**Finding the pressure that gives Al2Au (antifluorite) a chosen volume per atom**

The task is to find the pressure at which the volume per atom of Al2Au (antifluorite) reaches 17.259 Å³, within 0.040 Å³. Calculations with PBEsol in GPAW answer it. The search is limited to 0, 1.5, 3 and 6 GPa. Runs cannot be made at any other setting.

The opening run uses 1.5 GPa. It yields 17.884 Å³.

So far the result is too high. Since pressure lowers the volume per atom, the search moves to 6 GPa. That run gives 17.284 Å³.

This lies within the tolerance. The search took two runs.